**A crystal among crystals of space group Pm that contain sulfur with the target density**

My goal was to find, among 12 crystals of space group Pm that contain sulfur, one whose density comes to 6.671 g/cm³ within 0.100 g/cm³. I ran MACE-MPA-0+D3(BJ) calculations in MACE 0.3.16 for one candidate at a time.

For guidance I used the known mean atomic mass of each candidate, given in this table.

<table>
<tr><th>candidate</th><th>mean atomic mass (u)</th></tr>
<tr><td>Hf2Se3S</td><td>104</td></tr>
<tr><td>W4Se3S5</td><td>94</td></tr>
<tr><td>Ba2SeSO6</td><td>48</td></tr>
<tr><td>Sn2Se3S</td><td>84</td></tr>
<tr><td>AlInSeS</td><td>63</td></tr>
<tr><td>W2SeS3</td><td>90</td></tr>
<tr><td>W2Mo2SeS7</td><td>72</td></tr>
<tr><td>Zn5HgS6</td><td>60</td></tr>
<tr><td>Ga4Te2SeS</td><td>81</td></tr>
<tr><td>Bi4Se3SCl4</td><td>104</td></tr>
<tr><td>GeSn3Se3S5</td><td>69</td></tr>
<tr><td>Zn2CdHgS4</td><td>72</td></tr>
</table>

The choice was guided by earlier results on crystals of space group Pm that contain sulfur: those with a higher mean atomic mass mostly also have a higher density.

I began with W4Se3S5 and found a density of 8.311 g/cm³. The result exceeded the target, and a candidate with a lower mean atomic mass was chosen, W2Mo2SeS7 at 72 u. This gave 6.621 g/cm³. So this one fits, and I did not need to look further.